Worked exercise: finding the pressure that gives PbS (rock salt) a chosen density

Problem: at which pressure does the density of PbS (rock salt) reach 7.627 g/cm³, within 0.050 g/cm³? We answer this with calculations using PBE in Quantum ESPRESSO. Runs are possible only at the settings 0, 2, 4 and 8 GPa.

At 0 GPa, the calculation gives 7.344 g/cm³. We have a value that is too low. It is known that pressure raises the density. That points the search toward 4 GPa. With 4 GPa we obtain 7.843 g/cm³.

The linear estimate is 2.3 GPa. Of the available settings, 2 GPa is nearest. It yields 7.605 g/cm³. This is within the tolerance. The search ends here.